In this exercise we look for the biaxial strain in the (001) plane at which Cu (fcc) has a volume per atom of 12.067 Å³, within 0.007 Å³. The calculations are done with PBE in GPAW. Only the settings -0.8, 0, +0.8 and +1.6 % are open to calculation, so the search proceeds over this list alone.

The first run, at +0.8 %, gives 12.117 Å³. So far the value is too high. Since stretching a crystal usually gives it more volume, the next setting should lie on the side that corrects this, and we therefore try -0.8 %, which gives 11.999 Å³.

A straight line through the last two runs reaches the target at about +0.12 %. The nearest available setting is 0 %, and it gives 12.064 Å³. That is close enough to 12.067 Å³ to meet the tolerance, and the search is therefore finished.